This section searches for the strain along [11-20] under uniaxial stress that gives SnS2 (P6_3mc) an extinction coefficient at 589 nm of 0.354, within 0.005, using LDA in GPAW 26.7.0. All structures were first relaxed with HSE06+D3 and then used as they were. The workflow can run calculations only at -2, -1, 0, +1 and +2 %.

The search begins with a run at 0 %, which gives 0.328. That falls short of the target. To learn which way to move, we run a second calculation at +2 % and obtain 0.368. A linear estimate based on the last two runs points to about +1.3 %. At +1 %, the closest setting available, we obtain 0.353. With that, the target is reached within the tolerance and the workflow stops.